The question is at which pressure the mean nearest-neighbour distance of Fe2Si (P6_3/mmc) comes to 2.339 Å, within 0.001 Å. The runs use MACE-MPA-0 in MACE. Only the settings 0, 1.5, 3 and 6 GPa can be computed.

First run at 0 GPa. Result: 2.344 Å. Result so far: too high. From physics, pressure usually brings the atoms closer together. The search therefore continues with 3 GPa, which gives 2.334 Å. From the last two runs, a straight line puts the target at about 1.5 GPa. At 1.5 GPa, the closest setting, the run gives 2.339 Å. The result is close enough to the target. No further run is needed.